Screening crystals with the Heusler structure by their minimum optical phonon frequency

The goal is a minimum optical phonon frequency of 113.3 cm⁻¹, within 3.0 cm⁻¹, found among 11 crystals with the Heusler structure. The minimum optical phonon frequency of each candidate is calculated in turn with PBE in VASP 6.6.1.

Here is the mean nearest-neighbour distance of each candidate, from earlier calculations.

| candidate | mean nearest-neighbour distance (Å) |
|---|---|
| LiGa2Ag | 2.7937 |
| MnGaNi2 | 2.5140 |
| YInAu2 | 3.0324 |
| LiGa2Pt | 2.6758 |
| LiAl2Ni | 2.5494 |
| TiZn2Ni | 2.6039 |
| LiGa2Ni | 2.5660 |
| TaZn2Ru | 2.6718 |
| NbWMo2 | 2.7693 |
| Zr2HfAl | 3.0041 |
| LiGa2Pd | 2.6816 |

We can use a trend seen before in crystals with the Heusler structure: a larger mean nearest-neighbour distance mostly comes with a lower minimum optical phonon frequency. It points to the next candidate.

1. Candidate one is TiZn2Ni, which gives 142.3 cm⁻¹.
2. Since the result is too high, we turn to NbWMo2, which has a larger mean nearest-neighbour distance (2.7693 Å). It gives 180.7 cm⁻¹.
3. The rule of thumb fails for NbWMo2, whose result moved away from the target. The mean nearest-neighbour distance is clearly not the whole story. Since the result is too high, we turn to YInAu2, which has a larger mean nearest-neighbour distance (3.0324 Å). It gives 66.2 cm⁻¹.
4. Since the result is too low, we turn to LiGa2Ag, which has a smaller mean nearest-neighbour distance (2.7937 Å). It gives 113.0 cm⁻¹.

That fits the target of 113.3 cm⁻¹. The crystal is found after four runs.